Which of 13 crystals that contain nitrogen comes to a shear modulus of 96.3 GPa, give or take 5.0 GPa? To find out, PBEsol calculations in VASP are run for one candidate at a time.

The following table gives, for each candidate, the formation energy obtained in earlier calculations.

```
candidate   structure  formation energy (eV/atom)
Sc5AlN6         P-3m1                     -1.9380
TiBN2Cl         I-4m2                     -0.9311
Sc4AlGaN6        C2/m                     -1.5792
ZrSi3Ge2N8         C2                     -0.8037
YSc2AlN4         R-3m                     -1.7432
Sc3NbN4         Pm-3m                     -1.9500
Sc2AlInN4         R3m                     -1.2696
TaMoN          P4/nmm                     -0.9094
Ca3SbN          Pm-3m                     -1.1804
Ga6As5N          P31m                     -0.2801
HfTi3N2          Amm2                     -1.4442
YSc2AlN4         Pmmm                     -1.7305
Al4P3N           Amm2                     -0.5944
```

The choice is guided by earlier results for crystals that contain nitrogen, in which the shear modulus mostly falls as the formation energy rises. The calculation for Sc4AlGaN6, the first candidate, yields a shear modulus of 143.8 GPa. The value is too high, which points to a higher formation energy. The next choice, TiBN2Cl at -0.9311 eV/atom, yields 30.3 GPa. By a linear estimate from the last two results, the target corresponds to a formation energy near -1.3080 eV/atom. The closest remaining candidate is Sc2AlInN4 (-1.2696 eV/atom), which yields 134.8 GPa. Following a straight line through the last two results, the target should lie at a formation energy of about -1.1449 eV/atom. The nearest candidate still available is Ca3SbN, with -1.1804 eV/atom, and it gives 53.1 GPa. After four runs, the closest result remains that of Sc2AlInN4, at 134.8 GPa. The search rule and the values obtained so far indicate that the wanted crystal has a formation energy between -1.2696 eV/atom and -1.1804 eV/atom, and as no untried candidate lies in that range, the search ends without a match.